Finding the thickness of a film with (11-20) faces that gives LiAlO2 (R-3m) its target mean nearest-neighbour distance

The question for LiAlO2 (R-3m) is at which thickness of a film with (11-20) faces its mean nearest-neighbour distance reaches 1.8626 Å, within 0.0030 Å. We answer it with rigid-ion Morse calculations in LAMMPS 22 Jul 2025. The choice is restricted to the settings we can actually run, which are 5.6, 8.4, 11.2 and 14 Å.

The first run, at 11.2 Å, gives 1.8823 Å. Since the result is too high and a single run gives no direction, we add a run at 8.4 Å, which gives 1.8645 Å. Good enough: it is inside the tolerance band around 1.8626 Å, so no further runs are needed.